The Fermi velocity of AlRh (CsCl type) is to be brought to 5.82 ×10⁵ m/s, within 0.01 ×10⁵ m/s, by choice of the pressure. Runs at several settings are calculated with LDA in Elk. The crystal structures had been relaxed with PBEsol before these calculations. Runs may be carried out at 0, 2.5, 5 and 7.5 GPa, and at no other settings.

The search is started at 7.5 GPa, where 5.91 ×10⁵ m/s results. Too high a value was returned by the first run, made at an extreme setting. This left settings on a single side, of which 2.5 GPa was taken next. It gave 5.72 ×10⁵ m/s. About 5.1 GPa is obtained as a linear estimate from the last two runs. 5 GPa is the nearest setting available, and 5.82 ×10⁵ m/s is found there. Since the tolerance is satisfied, the search stops at this point, after three runs.

All runs described above are listed in the table below, in the order in which they were carried out.

```
pressure (GPa),mean Fermi velocity (×10⁵ m/s)
7.5,5.91
2.5,5.72
5,5.82
```